Calculations with GPAW at the HSE06@PBE level were used to find the biaxial strain in the (0001) plane for which the minimum direct gap of LiAlO2 (R-3m) lies within 0.030 eV of 8.324 eV. The structures used here had previously been relaxed with PBEsol. Only a fixed set of settings could be run, namely -0.75, 0, +0.75 and +1.5 %.

A first run at 0 % resulted in 8.418 eV. The result lay above the target, and with only one run the direction was unclear. A run at +0.75 % gave 8.243 eV. The search ended without a match. The target of 8.324 eV falls between the results for the neighbouring settings 0 % and +0.75 %, but both lie outside the tolerance. I report +0.75 % as the closest, at 8.243 eV, and linear interpolation places the target near +0.40 %.